Among 13 crystals that contain lithium, I look for one with a linear thermal expansion coefficient at 300 K of 15.38 ×10⁻⁶/K, within 0.90 ×10⁻⁶/K, calculating one candidate at a time with PET-OMAD-S in UPET 0.3.1.

We already have the bulk modulus for every candidate from earlier calculations. They are:

| candidate | bulk modulus (GPa) |
|---|---|
| LiMgPdSn (F-43m) | 77.3 |
| LiPd2Sn (Heusler) | 116.0 |
| LiPd (CsCl type) | 82.2 |
| Na7LiSe4 (P-43m) | 25.5 |
| LiCl (rock salt) | 34.0 |
| Li2CuGe (F-43m) | 64.9 |
| NaLi2Co3O6 (C2/m) | 153.9 |
| Li2Se (antifluorite) | 33.8 |
| NaLi5Sb2 (P3m1) | 25.9 |
| LiAl3 (Cu3Au type) | 59.6 |
| LiIn2AgTe4 (I-4) | 33.0 |
| LiZnP (half-Heusler) | 68.2 |
| Li2MgTl (Heusler) | 31.1 |

For crystals that contain lithium, earlier results show the linear thermal expansion coefficient at 300 K mostly falling as the bulk modulus rises. I use this to pick the next candidate.

First comes Li2CuGe. Its linear thermal expansion coefficient at 300 K is 22.60 ×10⁻⁶/K. The value is too high. Next is LiPd, with a higher bulk modulus of 82.2 GPa, and it gives 19.86 ×10⁻⁶/K. The linear estimate from the last two results points to a bulk modulus of about 110.5 GPa. LiPd2Sn is nearest among those left, with 116.0 GPa, and comes out at 15.64 ×10⁻⁶/K. This meets the target 15.38 ×10⁻⁶/K within the tolerance, and the search ends with this crystal.